# Finding the biaxial strain in the (11-20) plane that gives In2BSb3 (P-3m1) a target in-plane stress

Question: at which biaxial strain in the (11-20) plane does the in-plane stress of In2BSb3 (P-3m1) reach -1.39 GPa, within 0.10 GPa? Calculations with PET-OMAD-S in UPET answer it. Calculations can be done at -2, -1, +1 and +2 % and at no other settings.

The search starts at +1 %, which gives 0.74 GPa. The value so far is too high. Since more stretching needs more tensile stress, the next run uses -2 %, which gives -1.38 GPa. The result is within tolerance, which ends the search after two runs.